# Searching crystals that contain manganese for a chosen mean nearest-neighbour distance

The task is to pick from 14 crystals that contain manganese the one whose mean nearest-neighbour distance is 2.71 Å, to within 0.03 Å. Each candidate in turn is calculated with PBEsol, using VASP 6.6.1. The mean atomic mass of every candidate is known in advance. It is listed below.

| candidate | structure | mean atomic mass (u) |
|---|---|---|
| LiMnBe3Au3 | R3 | 84.98 |
| La2MnAlS6 | P4/mmm | 55.21 |
| MnS2 | Pnnm | 39.69 |
| Sr2MnTeO6 | I4/m | 45.38 |
| SrCaMn2O6 | Fm-3m | 33.36 |
| RbLiMn3O6 | C2 | 32.11 |
| MnFeCoNi5 | Pmmm | 57.90 |
| MnFe7 | Cmmm | 55.73 |
| Mn2ZnAl | P4/mmm | 50.56 |
| MnFe5Co4 | P4/mmm | 56.99 |
| MnTe | zinc blende | 91.27 |
| Y2Mn2AlSb | Amm2 | 72.74 |
| K2MnAgF6 | Fm-3m | 35.50 |
| Ba2La2MnO6 | I4/mmm | 63.95 |

A guide for crystals that contain manganese: when the mean atomic mass is higher, the mean nearest-neighbour distance is mostly larger. Earlier results show this. First comes LiMnBe3Au3, with a result of 2.43 Å. This lies below the target. We move to a higher mean atomic mass and pick MnTe (91.27 u). It gives 2.70 Å. That matches the target of 2.71 Å. The search ends here.